## The maximum gap near the Fermi level of phosphorus-doped crystals that contain carbon: picking a crystal that meets a target

We are looking for a maximum gap near the Fermi level of 1.41 eV, within 0.05 eV, among 10 phosphorus-doped crystals that contain carbon. The maximum gap near the Fermi level is calculated for one crystal at a time, with PBEsol in VASP 6.6.1.

We start from the distance to the site's neighbours of the candidates, which earlier calculations provide:

| candidate | crystal structure | defect | mean distance to neighbours (Å) |
|---|---|---|---|
| Si5PbC6 | Cm | P-doped, cell of 24 atoms | 1.8805 |
| SiCO4 | I4_1md | P-doped, cell of 24 atoms | 1.6066 |
| Al4C3 | R-3m | P-doped, +1.5% biaxial strain in the (0001) plane, cell of 28 atoms | 2.2749 |
| CuSeCN | R3m | P-doped, cell of 32 atoms | 1.7334 |
| SiSn3C4 | P-43m | P-doped, cell of 32 atoms | 2.4127 |
| SiSnC2 | P3m1 | P-doped, cell of 32 atoms | 1.9174 |
| ZrSiC2 | R3m | P-doped, cell of 28 atoms | 2.3313 |
| TiSi4C5 | R3m | P-doped, cell of 40 atoms | 1.8397 |
| C | diamond | P-doped, cell of 32 atoms | 1.7189 |
| Be2C | antifluorite | P-doped, cell of 24 atoms | 2.0833 |

To choose the next candidate, we use a trend from earlier results for phosphorus-doped crystals that contain carbon: where the distance to the site's neighbours is larger, the maximum gap near the Fermi level is mostly smaller. As a first try we take P-doped SiSn3C4. The calculated maximum gap near the Fermi level is 1.17 eV. Being below the target, the result points to a smaller distance to the site's neighbours. For P-doped Al4C3 (distance to the site's neighbours 2.2749 Å), the calculation gave 1.06 eV. This time the rule of thumb failed: P-doped Al4C3 took us further from the target. The distance to the site's neighbours alone does not decide the outcome. Since the result is too low, P-doped Be2C comes next. Its distance to the site's neighbours of 2.0833 Å is smaller. The calculation gives 0.39 eV. The result for P-doped Be2C moved away from the target, against the rule of thumb. So the distance to the site's neighbours is not all that counts here. Since the result is too low, P-doped CuSeCN comes next. Its distance to the site's neighbours of 1.7334 Å is smaller. The calculation gives 1.69 eV. From the last two results, a straight line points to a distance to the site's neighbours of about 1.8088 Å. Among those left, P-doped TiSi4C5 is closest with 1.8397 Å. The calculation gives 1.42 eV. The result is close enough, so the search can stop here with this crystal.